For YGaN2 (P3m1), the biaxial strain in the (0001) plane is varied until the volume per atom is 14.665 Å³ within 0.020 Å³. Each run is a PBE calculation in VASP 6.6.1. We can run at -3, -2, -1 and 0 %, nothing in between.

First run at 0 % gives 15.144 Å³. Next run: -1 %, chosen because the value is too high and stretching a crystal usually gives it more volume. It gives 15.000 Å³.

A straight line through the last two runs reaches the target at about -3.3 %. The nearest available setting is -3 %, which gives 14.676 Å³. The search ends with this run, as the result lies within the tolerance.